# Picking a crystal by its band gap: a look at crystals with the zinc-blende structure

Here the goal is a band gap of 1.614 eV, to within 0.080 eV, and the candidates are 16 crystals with the zinc-blende structure. Using LDA (VWN) in FLEUR, we calculate them one at a time. The structures themselves were not relaxed in these calculations. That step had been done earlier with r2SCAN. Here is the known mean atomic mass for each candidate:

| candidate | mean atomic mass (u) |
|---|---|
| GeC | 42 |
| InSb | 118 |
| GaSb | 96 |
| InN | 64 |
| GaAs | 72 |
| BP | 21 |
| ZnN | 40 |
| TaC | 96 |
| CdTe | 120 |
| AlN | 20 |
| InAs | 95 |
| AlAs | 51 |
| BeTe | 68 |
| ZnS | 49 |
| ZnSe | 72 |
| InP | 73 |

For crystals with the zinc-blende structure, earlier results show that mean atomic mass and band gap tend to move in opposite directions: a higher mean atomic mass mostly means a smaller band gap. We use this to pick the next candidate. First up is InN, and its band gap is 0.000 eV. The value lies below the target. A crystal with a lower mean atomic mass should help, so AlN (20 u) is next, giving 3.236 eV. A straight line through the last two results puts the target at a mean atomic mass of about 42 u. Of the crystals left, GeC comes closest, at 42 u, and it gives 1.591 eV. That settles it: this crystal is the one we were after.